We want to know at what biaxial strain in the (100) plane the strain normal to the plane of Cd2SnO4 (Pbam) comes to 2.144 %, give or take 0.200 %. To find out, we run PBEsol in VASP 6.6.1. You can pick from -2.4, -1.2, +1.2 and +2.4 %, and no other settings are possible for the runs.

At +1.2 %, our first calculation gives -1.032 %.

A value that is too low has to be corrected, and because a crystal that is stretched in a plane usually gets thinner across it, the correction means going to -2.4 %. That run gives 2.179 %.

That falls within the tolerance, so the search is finished.

Between the runs, an interpolation puts exactly 2.144 % at roughly -2.36 %.